For 10 crystals of space group P2/m, the question is which one reaches a band gap of 1.78 eV within 0.03 eV. One candidate after another is calculated with optB88-vdW, using VASP 6.6.1. For the relaxation of the structures, which was done first, PBE+D3(BJ) was used. For all candidates, the mean atomic mass is known already, as listed here.

```
candidate,mean atomic mass (u)
GaCuCl4,45.8
PtSnS4,73.7
HfTaSe4,112.6
SnSeS,76.6
VGaTe4,105.2
ScCuCl4,41.7
AlCuCl4,38.7
TaSnSe4,102.6
GeSnSe4,84.5
InCuCl4,53.4
```

Among crystals of space group P2/m, a higher mean atomic mass has mostly gone with a smaller band gap in earlier results. The choice of candidate follows this. First in line is HfTaSe4. Its calculated band gap is 0.00 eV. This is too low, so a crystal with a lower mean atomic mass comes next: AlCuCl4, whose mean atomic mass is 38.7 u. It gives 1.76 eV. Since its value falls within the tolerance, this crystal is the one sought.